The aim was to find which of 8 crystals that contain rhenium has an elastic constant C13 of 36.5 GPa to within 0.7 GPa. Candidates were calculated one after another with UPET 0.3.1 at the PET-MAD-S 1.6 level. Earlier calculations provide the formation energy for every candidate. These values are given below.

```
candidate   structure  formation energy (eV/atom)
MgReN2       P6_3/mmc                     -0.5477
Re3MoTe4S4        R3m                     -0.5307
TaRe3Te4S4        R3m                     -0.5775
Re3WTe4S4         R3m                     -0.4888
ReWS6          P4/mmm                      0.0221
TiRe3Te4S4        R3m                     -0.6296
ReW7            P-4m2                      0.1001
NbRe3Te4S4        R3m                     -0.5885
```

For crystals that contain rhenium, earlier results indicate that the elastic constant C13 is mostly higher when the formation energy is higher. This relation was applied in selecting the candidates.

The search was started with Re3MoTe4S4, giving 41.5 GPa.

As the value was too high, TaRe3Te4S4 was taken next because of its lower formation energy of -0.5775 eV/atom. A value of 37.5 GPa was obtained.

According to a linear estimate, the target corresponded to a formation energy of about -0.5892 eV/atom. The next candidate was NbRe3Te4S4 (-0.5885 eV/atom), which gave 36.5 GPa.

This crystal matches the target of 36.5 GPa within the tolerance and was accordingly taken as the result of the search.